## Data on TiAl (P4/mmm): Drude plasma energy versus strain along [110] under uniaxial stress

The aim here is to find the strain along [110] under uniaxial stress at which the Drude plasma energy of TiAl (P4/mmm) reaches 4.936 eV within 0.003 eV, using PBEsol calculations in GPAW. Runs are available at -2.4, -1.6, -0.8 and 0 % and at no other settings, which means the setting in question can only be one of these.

The search begins at 0 %, where the result is 4.930 eV.
The first run sat at one end of the available settings, and its value came out too low. That left settings on one side only, so the search moved to −0.8 %, which gave 4.937 eV.
This lies within the tolerance, so the search ends here after two runs.